The target is a minimum direct gap of 5.489 eV for SiO2 (C2), with a tolerance of 0.008 eV. The setting varied is biaxial strain in the (001) plane. Each run is a PBE calculation in Quantum ESPRESSO 7.5. The choice of setting is limited to 0, +1, +2 and +3 %.

Starting at 0 % gives a value of 5.653 eV.

The first run sat at the edge of the available settings. It came out too high. Settings on only one side are left to try. The run with +2 % gives 5.564 eV.

A straight line through the last two runs reaches the target at about +3.7 %. The nearest available setting is +3 %. It gives 5.494 eV.

This is within the tolerance of the target. The search ends.